**Exercise: searching crystals of space group P3m1 for a wanted density of states near the Fermi level**

We have 16 crystals of space group P3m1. We look for one with a density of states near the Fermi level of 0.16 states/eV per atom, within 0.03 states/eV per atom. Each candidate is calculated separately with PBEsol, using VASP.

Each candidate's volume per atom is known from earlier calculations and is shown in the table.

| candidate | volume per atom (Å³) |
|---|---|
| WMoSiC | 12.37 |
| Si3Sn | 23.27 |
| Fe3Co5 | 10.24 |
| InCoAu2 | 16.51 |
| GaGePbH | 18.32 |
| CoCuSnBi | 18.31 |
| Hf3VC2N2 | 11.34 |
| GaIn2SbAs2 | 28.49 |
| Mn2NCl | 12.52 |
| Si4GeSn3 | 25.46 |
| GePb | 26.47 |
| Zn2CdSnO4 | 14.32 |
| GaBAsP | 16.65 |
| HfTaWN3 | 10.57 |
| TaW | 17.08 |
| AlCuAg | 14.55 |

To choose, we look at earlier results for crystals of space group P3m1. There, a lower density of states near the Fermi level mostly goes with a larger volume per atom.

For CoCuSnBi, the first candidate, we get 0.62 states/eV per atom.

We are too high. A crystal with a larger volume per atom should help. Si4GeSn3 has 25.46 Å³ and gives 0.03 states/eV per atom.

Fit a straight line to the last two results. The target then lies at a volume per atom of roughly 23.88 Å³. So we take Si3Sn, whose volume per atom is 23.27 Å³. It gives 0.10 states/eV per atom.

Too low. We move to a smaller volume per atom and choose GaGePbH (18.32 Å³). This gives 0.15 states/eV per atom.

This crystal meets the target of 0.16 states/eV per atom. We stop after four runs.